The goal is a substitution energy of 1.0 eV, within 0.1 eV. There are 12 cadmium-doped crystals to choose from, and each is calculated with PBEsol in the unnamed code only when needed. Before starting, look at the distance to the site's neighbours of the candidates, which earlier calculations provide:

```
candidate,crystal structure,defect,mean distance to neighbours (Å)
TiAg,P4/nmm,"Cd-doped, cell of 32 atoms",2.9081
MgCu2GeTe4,I-42m,"Cd-doped, cell of 32 atoms",2.7865
Al2TeC,R3m,"Cd-doped, cell of 64 atoms",2.1551
YCuO2,R-3m,"Cd-doped, cell of 28 atoms",2.1841
ScInSi2O7,C2,"Cd-doped, cell of 44 atoms",2.3018
Ti2O3,R-3c,"Cd-doped, cell of 40 atoms",2.2372
Ga2InN3,Cm,"Cd-doped, cell of 24 atoms",2.1833
TiAlCu2,Heusler,"Cd-doped, cell of 32 atoms",2.6576
Co,fcc,"Cd-doped, cell of 27 atoms",2.5588
Ba2In2O5,Ima2,"Cd-doped, cell of 36 atoms",2.2669
AlGa2SbAs2,P3m1,"Cd-doped, cell of 24 atoms",2.6197
AlPd,CsCl type,"Cd-doped, cell of 32 atoms",2.7522
```

Among cadmium-doped crystals, earlier results show that a larger distance to the site's neighbours mostly goes with a lower substitution energy. We use this to choose the next candidate.

We start with Cd-doped Ga2InN3. Its substitution energy comes out as 2.0 eV. Too high. A larger distance to the site's neighbours is needed, so Cd-doped ScInSi2O7 (2.3018 Å) is next, giving 3.0 eV. The result for Cd-doped ScInSi2O7 moved away from the target, against the rule of thumb, so distance to the site's neighbours is not all that counts. The search goes on. With the value above the target, Cd-doped AlPd is chosen for its larger distance to the site's neighbours of 2.7522 Å. It yields 0.9 eV. Cd-doped AlPd meets the target of 1.0 eV with 0.9 eV, after three runs.